We seek the biaxial strain in the (0001) plane at which CaZrO3 (P3m1) has a maximum zone-centre phonon frequency without LO shift of 628.1 cm⁻¹. A deviation of 0.4 cm⁻¹ is accepted. The maximum zone-centre phonon frequency without LO shift is calculated with LDA, using VASP. Only the settings -2, -1, 0, +1 and +2 % can be computed. Values between them are not available.

The first run, at +1 %, gives 631.8 cm⁻¹.

This is too high. One run does not show which way to go. A second run is therefore made at −1 %. It gives 628.1 cm⁻¹.

This is within the tolerance. No further run is needed.